**Tuning the density of Ga8Te3Se3S2 (Cm) by strain along [010] under uniaxial stress**

We want the strain along [010] under uniaxial stress at which Ga8Te3Se3S2 (Cm) has a density of 4.94 g/cm³, to within 0.01 g/cm³. To find it we run SevenNet-0+D3(BJ) in SevenNet at several settings. Runs are possible only at 0, +1.5, +3 and +4.5 %.

At 0 % the result is 4.97 g/cm³. The value so far is too high. Since stretching a crystal usually lowers its density, the next setting to try is +3 %, which gives 4.91 g/cm³. Fitting a straight line to the last two runs gives an estimate of about +1.5 %. We take +1.5 %, as close as we can get, and obtain 4.94 g/cm³. That is close enough to 4.94 g/cm³ to count, so the search ends after three runs.